The task is to find the strain along [111] under uniaxial stress at which W (bcc) has a density of 19.595 g/cm³, to within 0.010 g/cm³. The calculations use PBEsol in Quantum ESPRESSO. Only the following settings are available for runs: -2.25, -1.5, -0.75 and 0 %.

Starting at 0 %, we find 19.460 g/cm³. Our current result is too low. We know that stretching a crystal usually lowers its density, and this tells us to move to -0.75 %. There the value is 19.524 g/cm³. From a straight line through the last two points we estimate -1.58 %. The closest setting available is -1.5 %, giving 19.590 g/cm³. This result is close enough to the target of 19.595 g/cm³, and we stop here after three runs.